**On finding a specified band gap among crystals that contain gallium**

The target is a band gap of 1.29 eV, with a tolerance of 0.06 eV, and the candidates are 10 crystals that contain gallium. Their band gap is calculated individually with r2SCAN+D3(BJ) in VASP. The mean atomic mass of each candidate is already known and is listed in the following table.

| candidate | structure | mean atomic mass (u) |
|---|---|---|
| GaBSb2 | R3m | 81.0 |
| GaTlTeSe | P-3m1 | 120.2 |
| GaIn3S4 | P3m1 | 67.8 |
| GaSe | zinc blende | 74.3 |
| AlGaBN3 | Cm | 24.9 |
| Ga6Se5S | Cm | 70.4 |
| GaB5As6 | Pmm2 | 47.8 |
| AlGaInSb3 | P3m1 | 96.1 |
| Ga6Te4SeS | Cm | 86.6 |
| Ga2TeSe | P-3m1 | 86.5 |

In earlier results for crystals that contain gallium, the mean atomic mass and the band gap mostly move in opposite directions, a higher mean atomic mass corresponding to a smaller band gap. This trend directs the search.

For AlGaInSb3, the first candidate, the calculation gives 0.25 eV. This is too low, so a crystal with a lower mean atomic mass is taken next: GaIn3S4, with a mean atomic mass of 67.8 u. It gives 1.28 eV. The crystal sought has thereby been found, after two runs in total.